I searched for the biaxial strain in the (0001) plane at which the mean nearest-neighbour distance of Ga2In2Se3S (P3m1) comes to 2.5015 Å, with a tolerance of 0.0020 Å, running r2SCAN+D3(BJ) in VASP. The only settings I can do runs at are -2, -1, 0, +1 and +2 %.

At 0 % the first calculation gives 2.5188 Å. The result so far is too high, and stretching a crystal usually moves its atoms apart. That points to -2 %, and the run there gave 2.5024 Å. This is close enough to 2.5015 Å, so no further runs were needed.